The question now is at which strain along [110] under uniaxial stress the volume per atom of Ni (fcc) reaches 10.321 Å³, to within 0.005 Å³. I answer it with PBEsol calculations in the unnamed code. Keep in mind that the only settings I am able to compute are -2.25, -1.5, -0.75 and 0 %.

To start, I take -2.25 % and get 10.287 Å³.

The current result is too low. I use the fact that stretching a crystal usually gives it more volume, so -0.75 % is the natural next step. It gives 10.360 Å³.

A linear estimate based on the last two runs points to about -1.55 %. At -1.5 %, the nearest available setting, the result is 10.324 Å³.

This is near enough to 10.321 Å³, and the search is finished.